Question: at which biaxial strain in the (001) plane does FeNiPd2 (P4/mmm) reach a mean nearest-neighbour distance of 2.6377 Å, to within 0.0010 Å? The answer comes from EAM calculations run in LAMMPS. Keep in mind that results exist only at -1, 0, +1 and +2 %.

The first run, at 0 %, gives 2.6408 Å. The target is lower than that, but one point isn't enough to know which way to go. A run at −1 % gives 2.6470 Å. This step took the value further from the target, so the next run is at +1 %, on the opposite side. The result is 2.6341 Å. The search ends without a match. The target of 2.6377 Å falls between the results for 0 % and +1 %, two neighbouring settings, and neither comes close enough. The nearest is 0 % at 2.6408 Å, and a linear estimate puts the target at about +0.5 %.